The search covers 9 films that contain boron and stops at one whose ionisation energy is 5.7 eV, within 0.1 eV. Calculations use LDA in GPAW, one candidate per run. These calculations start from structures relaxed with another method, PBE. Earlier calculations give the band gap of each candidate, listed below.

| candidate | crystal structure | film | band gap (eV) |
|---|---|---|---|
| In2B2P3N(11-20) | – | 7 Å, N at the surface | 0.75 |
| InBP2(11-20) | – | 7 Å, P at the surface | 0.54 |
| BN(11-20) | wurtzite | 3.8 Å | 2.07 |
| In2B2SbP3(11-20) | – | 7 Å, Sb at the surface | 0.32 |
| B6P(0001) | R-3m | 7.9 Å | 1.18 |
| LiBC5(010) | – | 12 Å, C at the surface | 0.25 |
| B3SbP2(11-20) | P3m1 | 6.8 Å | 0.24 |
| In2B2AsP3(11-20) | – | 7 Å, As at the surface | 0.44 |
| Al2B5N7(110) | – | 9 Å, Al at the surface | 0.24 |

The choice of candidate follows a trend from earlier results for films that contain boron: where the band gap is larger, the ionisation energy is mostly higher as well.

Calculation of In2B2P3N(11-20) comes first and gives 4.9 eV. With the value too low, B6P(0001) follows, with a larger band gap of 1.18 eV. It yields 5.7 eV. This crystal is the one that was looked for, and the search ends after two runs.